I want the pressure at which MoSeS (P-6m2) has a maximum zone-centre phonon frequency without LO shift of 454.7 cm⁻¹, to within 0.4 cm⁻¹. To find it, I run PET-OMAD-S+D3(BJ) calculations in UPET. Only the following settings can be computed: 0, 1, 2 and 3 GPa.

Starting at 0 GPa, I get 451.9 cm⁻¹. Starting from the extreme setting gave a value that is too low, so I move inward to 2 GPa. The result is 457.1 cm⁻¹.

From the last two points, a straight line gives roughly 1.1 GPa. The closest setting I can use is 1 GPa, and it gives 454.4 cm⁻¹. This satisfies the tolerance, so no further run is needed.